At which biaxial strain in the (001) plane does the density of TiWSi4 (F222) reach 6.869 g/cm³, to within 0.020 g/cm³? Calculations with PBEsol in VASP are used to find out. A run may be requested at -1.6, -0.8, 0, +0.8 and +1.6 %, but not at any other setting.

Starting at 0 %, we obtain 7.037 g/cm³. The current value is too high. It is known that stretching a crystal usually lowers its density, so the appropriate next step is +0.8 %, for which the value is 6.958 g/cm³. A linear estimate from the last two runs puts the target at roughly +1.70 %. We therefore run at +1.6 %, the closest available setting, and obtain 6.881 g/cm³. Since this is close enough to 6.869 g/cm³, the search ends at this point.